Among 13 crystals that contain germanium, we look for one whose elastic constant C13 is 92 GPa, to within 3 GPa. Each candidate is calculated in turn with PBE, using the unnamed code.

For each candidate, the volume per atom is already known from previous calculations, and the table below gathers them.

```
candidate,structure,volume per atom (Å³)
Hf3Ge3N8,P-6,15.00
GeO2,P4_2/mnm,9.75
Ge3Sn3P8,R-3m,22.19
Ge3Pb,P-4m2,28.48
SiGe7,P3m1,23.34
Si3Ge2C,P3m1,17.88
GeSn2N4,I-42d,13.86
Ti2CdGeO6,R3,12.55
Si2Ge2SnC,P3m1,20.10
MgTi2GeO6,R3,11.27
Ge3Sn3As8,R3,26.10
Si4Ge5Sn,I-4m2,23.37
TaGe2,P6_222,16.40
```

The choice is guided by what earlier results show for crystals that contain germanium: a larger volume per atom usually comes with a lower elastic constant C13.

For Ge3Sn3P8, the first candidate, the calculation gives an elastic constant C13 of 54 GPa.

Since the value is too low, the next candidate is TaGe2, with a smaller volume per atom of 16.40 Å³. Its result is 68 GPa.

The value falls short, so we pick Ti2CdGeO6, whose volume per atom is smaller at 12.55 Å³. It yields 74 GPa.

Too low. Following the rule of thumb, we choose GeO2, whose volume per atom of 9.75 Å³ is smaller, and find 152 GPa.

Joining the last two results by a straight line, we expect the target at a volume per atom of about 11.90 Å³. Among those left, MgTi2GeO6 (11.27 Å³) is nearest and gives 93 GPa.

Since the result is within the tolerance, the search has found its crystal.